From a set of 9 crystals that contain chlorine, a crystal with a band gap of 2.961 eV, within 0.200 eV, is to be found. For this, PBEsol calculations in Quantum ESPRESSO 7.5 are carried out on one candidate after another.

Values of the formation energy from earlier calculations are available for all candidates and are collected below.

```
candidate	formation energy (eV/atom)
KYHg2Cl8 (Cm)	-1.3655
Rb4BrCl3 (Pm-3m)	-1.9560
CsTlGe2Cl6 (P4/mmm)	-1.1534
Cs2LiGaCl6 (R-3m)	-1.7300
CsTaCl3 (P6_3/mmc)	-1.3256
TlPbBrCl2 (Pmma)	-0.9920
Li6PClO5 (F-43m)	-2.2471
NaNbNCl (P-6m2)	-0.6890
Zn4Cd2Hg2P4Br3Cl (Fmm2)	-0.3859
```

For crystals that contain chlorine, the band gap is mostly smaller where the formation energy is higher, according to earlier results. This relation informs the selection.

1. The first calculation concerns CsTlGe2Cl6. Its band gap comes out at 0.514 eV.
2. As the value is too low, a candidate with a lower formation energy is selected, namely Rb4BrCl3, with −1.9560 eV/atom. Its result is 4.656 eV.
3. The straight line defined by the two most recent results reaches the target at a formation energy near −1.6276 eV/atom. Accordingly, Cs2LiGaCl6 is calculated next, its formation energy of −1.7300 eV/atom being the closest among those left. The result is 3.067 eV.

The crystal thus meets the target of 2.961 eV, and the search concludes.